The aim is a maximum zone-centre phonon frequency without LO shift of 452 cm⁻¹ (within 7 cm⁻¹) among 12 crystals that contain zinc. Stillinger-Weber calculations in LAMMPS 22 Jul 2025 treat one candidate at a time. The table below lists the known mean atomic mass of every candidate.

```
candidate    structure  mean atomic mass (u)
ZnHg3Se2S2          Cm                   111
Zn5Te2Se3         Imm2                    82
ZnCd4Se2S3        Imm2                    77
ZnCd2Hg3Te6         Cm                   138
Zn2Cd5Se6S         R3m                    86
Zn3TeS2          I-4m2                    65
Zn4HgTe5           R3m                   110
ZnCd3Se4            Cm                    90
Zn6TeSe2S3        P3m1                    65
Zn6Cd2Se3S5       P3m1                    63
Zn2CdTe2Se       I-4m2                    96
Zn2CdTe2S           Cm                    88
```

For crystals that contain zinc, earlier results show that a higher mean atomic mass mostly goes with a lower maximum zone-centre phonon frequency without LO shift. This trend guides the choice of the next candidate.

The calculation for Zn5Te2Se3 comes first and returns 326 cm⁻¹. A lower mean atomic mass is needed, and Zn6Cd2Se3S5 (63 u) is calculated next, returning 454 cm⁻¹. The result matches the target of 452 cm⁻¹, so this crystal is the one sought.